You want to know which of 14 crystals that contain dysprosium comes to a net spin moment per atom of 0.93 μB, give or take 0.06 μB. I work through them one at a time with PBE in VASP.

We already have the mean nearest-neighbour distance for every candidate from earlier calculations. They are:

| candidate | structure | mean nearest-neighbour distance (Å) |
|---|---|---|
| DyCo2GeSn | I4mm | 2.5211 |
| LaDyRu6BC3 | P-6m2 | 2.2894 |
| DyAl2 | cubic Laves | 2.9517 |
| LaDyRu6B3C | P-6m2 | 2.3138 |
| Dy2TeO2 | I4/mmm | 2.5019 |
| LiDyS2 | R-3m | 2.7333 |
| DyY2ClO4 | P4/mmm | 2.3625 |
| DyBi2IO4 | P4/mmm | 2.4590 |
| SrDyMgSbO6 | F-43m | 2.1954 |
| DyLuPt2Bi2 | P-4m2 | 2.9000 |
| DyBi | NiAs type | 3.2375 |
| LaDyRu6B4 | P6/mmm | 2.3347 |
| BaSrDySbO6 | F-43m | 2.2273 |
| DyH3O3 | P6_3/m | 1.1816 |

Among crystals that contain dysprosium, a larger mean nearest-neighbour distance mostly goes with a larger net spin moment per atom, according to earlier results. That guides which candidate I try.

My first calculation is for LaDyRu6B4 and gives 0.42 μB. Since the result lies below the target, I pick LiDyS2, whose mean nearest-neighbour distance is larger at 2.7333 Å. It gives 1.25 μB. Going by a straight line through the last two results, the target lies near a mean nearest-neighbour distance of 2.5796 Å. The closest remaining candidate is DyCo2GeSn, at 2.5211 Å, which gives 0.96 μB. The search ends with DyCo2GeSn at 0.96 μB, after three runs.